### A target maximum atomic spin moment among films with (111) faces

The goal is to find, among 11 films with (111) faces, a crystal with a maximum atomic spin moment of 2.802 μB. A deviation of 0.100 μB is accepted. The maximum atomic spin moment of each candidate is computed separately with PBEsol in SIESTA 5.4.2.

For each candidate, the density of states near the Fermi level is already available from earlier calculations. These values are collected in the following table.

```
candidate	crystal structure	film	DOS within 0.2 eV of the Fermi level (states/eV per atom)
LaMgTi2(111)	–	9 Å, Ti at the surface	1.34
Ni6CuAg(111)	–	8 Å, Ag at the surface	1.35
Ni6CuPt(111)	–	8 Å, Pt at the surface	1.61
Fe3Ni(111)	Cu3Au type	4.0 Å	1.08
MnNi3(111)	Cu3Au type	8.1 Å	1.18
Ni3Cu(111)	–	8 Å, Cu at the surface	1.38
FePd3(111)	Cu3Au type	4.4 Å	0.99
GaFe3(111)	Cu3Au type	8.3 Å	0.93
Ni(111)	fcc	14.0 Å	1.71
Ti2Co3Pt3(111)	–	8 Å, Pt at the surface	0.88
Co2Pd3(111)	–	11 Å, Co at the surface	1.21
```

Earlier results for films with (111) faces show that those with a higher density of states near the Fermi level mostly have a smaller maximum atomic spin moment. This trend guides the choice of candidates. Candidate one is FePd3(111). Its calculated maximum atomic spin moment is 3.411 μB. This is too high. A crystal with a higher density of states near the Fermi level is next: Fe3Ni(111), with 1.08 states/eV per atom. It gives 2.734 μB. This crystal meets the requirement. The search ends after two runs.